For NbSiAs (P4/nmm), we seek the pressure that brings the density to 6.84 g/cm³, allowing a deviation of 0.01 g/cm³. The values come from UPET 0.3.1 calculations with PET-OMat-S. Calculations are available at 0, 2, 4 and 6 GPa and at no other settings.

The first run, at 0 GPa, gives 6.60 g/cm³. It is known that pressure raises the density. Given a value that is too low, the search turns to 2 GPa, where the result is 6.68 g/cm³.

Fitting a straight line to the last two runs gives an estimate of about 6.0 GPa for the target. With 6 GPa as the nearest available setting, the result is 6.84 g/cm³. That is close enough to the target of 6.84 g/cm³, so no further run is needed.

For reference, the table below lists every run in the sequence in which it was made.

```
pressure (GPa)	density (g/cm³)
0	6.60
2	6.68
6	6.84
```